The density of GaInN2 (P3m1) depends on the biaxial strain in the (0001) plane. We seek the setting that gives 6.465 g/cm³, within 0.010 g/cm³, using calculations with r2SCAN in VASP 6.6.1. Only the settings -1.5, -0.75, 0, +0.75 and +1.5 % may be used for runs. Intermediate values are not accessible.

We begin at 0 %, which yields 6.532 g/cm³.

We know from physics that stretching a crystal usually lowers its density. With the present value too high, the appropriate next setting is +0.75 %, and the calculation there gives 6.465 g/cm³.

This agrees with the target within the tolerance, and the search concludes.